Which of 8 crystals of the ReO3 type that contain fluorine has a lattice parameter a of 3.810 Å, within 0.030 Å? The lattice parameter a was calculated for one candidate at a time with r2SCAN in VASP. For every candidate, the mean atomic mass is known beforehand and given below.

```
candidate	mean atomic mass (u)
FeF3	28.2
AlF3	21.0
InF3	43.0
YF3	36.5
SbF3	44.7
ScF3	25.5
LaF3	49.0
BiF3	66.5
```

Earlier results for crystals of the ReO3 type that contain fluorine show that those with a higher mean atomic mass mostly have a larger lattice parameter a. This tendency guides the choice of the next candidate.

The search begins with BiF3, which gives 4.520 Å.

To lower the result, a candidate with a lower mean atomic mass is needed. YF3, at 36.5 u, gives 4.350 Å.

The value lies above the target. AlF3, whose mean atomic mass is lower at 21.0 u, is therefore calculated next and gives 3.593 Å.

Linear estimate from the last two points: target at a mean atomic mass of about 25.4 u. Closest remaining candidate: ScF3, at 25.5 u. Result: 4.042 Å.

The search ends here without a match. Going by the results so far and the rule that guided the search, the wanted crystal should have a mean atomic mass between 21.0 u and 25.5 u, but none of the untried candidates falls in that range. The closest result was that of AlF3, at 3.593 Å.